The task is to find the strain along [11-20] under uniaxial stress at which Ge (P6_3/mmc) has a transverse strain of 0.094 %, to within 0.020 %. Calculations with Tersoff, performed in LAMMPS, provide the answer. Only the settings -1, -0.5, +0.5 and +1 % can be used in the calculations.

Starting at −1 %, the value comes out as 0.192 %. The value obtained so far is too high. Since a crystal that is stretched in one direction usually shrinks across it, the next run uses +0.5 %, which gives −0.089 %.

A straight line through the last two runs reaches the target at about −0.48 %. The nearest available setting is −0.5 %, which gives 0.095 %. The result falls within the tolerance, and the search stops after three runs.